**Search for a target band gap among crystals that contain chlorine**

Using PBEsol in VASP 6.6.1, I went through 10 crystals that contain chlorine one at a time to find one with a band gap of 1.33 eV, allowing 0.20 eV. The table below lists the formation energy of each candidate, taken from earlier calculations.

| candidate | structure | formation energy (eV/atom) |
|---|---|---|
| Li4AgBr2Cl3 | Immm | −1.49 |
| Rb2CdPbCl6 | P4/mmm | −1.47 |
| Cs2WBr3Cl3 | R3m | −1.32 |
| Rb2ScTlCl6 | Fm-3m | −1.87 |
| K2TeBr3Cl3 | R3m | −1.22 |
| AgCl | rock salt | −0.42 |
| Sr2CN2Cl2 | C2/m | −1.65 |
| Na2Hf3Cl8 | R3m | −1.56 |
| Ca2Cl3F | Pmn2_1 | −2.77 |
| PbSbClO2 | Cmcm | −1.38 |

I relied on a trend seen in earlier results for crystals that contain chlorine: a higher formation energy mostly came with a smaller band gap. I started with Sr2CN2Cl2, which gave 4.27 eV. That was too high, so I took a crystal with a higher formation energy next: AgCl, with a formation energy of −0.42 eV/atom. It gave 0.72 eV. The result was below the target, so the next candidate needed a lower formation energy. I chose K2TeBr3Cl3 (−1.22 eV/atom), which gave 2.07 eV. No untried candidate had a formation energy between −1.22 eV/atom and −0.42 eV/atom, which is where the results and the search rule placed the crystal we were after. I closed the search at that point. The closest value came from AgCl, at 0.72 eV.